At which biaxial strain in the (0001) plane does the Fermi velocity of AlCu (WC type) reach 7.85 ×10⁵ m/s within 0.01 ×10⁵ m/s? Determined by calculations with PBEsol+D3(BJ)-ATM in the unnamed code. Only the settings 0, +0.8, +1.6 and +2.4 % are available for runs.

Starting at 0 %, the result is 8.10 ×10⁵ m/s. +1.6 % is tried next, as the first run, made at the outermost setting, came out too high and left settings on one side only. Result: 7.94 ×10⁵ m/s. By a straight line through the last two runs, the target lies at about +2.50 %. Run at +2.4 %, the nearest available: 7.85 ×10⁵ m/s. The search is complete after three runs, as this result lies within tolerance.